Which of the crystals of three elements has the wanted density?

We looked for a crystal among 9 crystals of three elements whose density is 4.568 g/cm³, with a tolerance of 0.100 g/cm³. Each candidate was calculated in turn with MACE-MPA-0 in MACE. To guide the search, the table shows the known mean atomic mass of each candidate.

```json
[
  {"candidate": "Si3Ge5C2 (R3m)", "mean atomic mass (u)": 47.1},
  {"candidate": "NaNbSe2 (P6_3/mmc)", "mean atomic mass (u)": 68.5},
  {"candidate": "Ti4CN (I-4m2)", "mean atomic mass (u)": 36.2},
  {"candidate": "ScIn5N6 (Pmm2)", "mean atomic mass (u)": 58.6},
  {"candidate": "Cd3SeS2 (Cm)", "mean atomic mass (u)": 80.1},
  {"candidate": "AlSiP3 (Pnma)", "mean atomic mass (u)": 29.6},
  {"candidate": "Zr5CuPb3 (P6_3/mcm)", "mean atomic mass (u)": 126.8},
  {"candidate": "WPbO5 (Amm2)", "mean atomic mass (u)": 67.3},
  {"candidate": "Hg2Pb3S5 (C2/m)", "mean atomic mass (u)": 118.3}
]
```

Earlier results for crystals of three elements show that those with a higher mean atomic mass mostly have a higher density. We used this to guide which candidate to try.

For NaNbSe2, our first candidate, we get a density of 5.454 g/cm³. This is higher than we want, so we went to ScIn5N6, whose mean atomic mass of 58.6 u is lower. We get 6.101 g/cm³. The result for ScIn5N6 is further from the target than before, which the rule of thumb did not predict. The mean atomic mass is only part of the story, and the search goes on. Since the value exceeds the target, we pick Ti4CN, with a lower mean atomic mass of 36.2 u. Its result is 4.590 g/cm³. So this is the crystal we were looking for.